Search among crystals that contain nickel for a target net spin moment per atom

Which of 12 crystals that contain nickel has a net spin moment per atom of 0.353 μB, within 0.080 μB? To answer this, r2SCAN+rVV10 calculations in the unnamed plane-wave code were run for one candidate at a time. The table below records the mean nearest-neighbour distance of each candidate, taken from earlier calculations.

| candidate | mean nearest-neighbour distance (Å) |
|---|---|
| Fe7Ni (Fm-3m) | 2.5539 |
| MnNi2Sn (Heusler) | 2.5965 |
| NiIClO8 (R3) | 1.6442 |
| Fe2Ni (antifluorite) | 2.3623 |
| NiH2O2 (P-3m1) | 1.1841 |
| PrNi2Sb2 (I4/mmm) | 2.6672 |
| NiBr2 (R-3m) | 2.5360 |
| MnNi4Ge3 (Im-3m) | 2.5040 |
| NiRuGe (P4/nmm) | 2.3994 |
| NiAsO4 (I4_1md) | 1.8142 |
| Zn2NiO3 (P-3m1) | 2.1068 |
| NiAuF6 (P3) | 1.9402 |

Earlier data on crystals that contain nickel linked a larger mean nearest-neighbour distance with a larger net spin moment per atom in most cases. This relation, limited to crystals that contain nickel, directed the search.

1. Candidate 1, NiRuGe, gave a net spin moment per atom of 0.549 μB.
2. Too high. A smaller mean nearest-neighbour distance was sought, and Fe2Ni, at 2.3623 Å, gave 2.268 μB.
3. Against expectation, Fe2Ni moved the result away from the target, showing that the mean nearest-neighbour distance did not account for everything. The search continued. Since the value exceeded the target, NiH2O2 was chosen for its smaller mean nearest-neighbour distance of 1.1841 Å. Its result was 0.400 μB.

It matched 0.353 μB within the tolerance, which identified it as the crystal looked for. The search took three runs.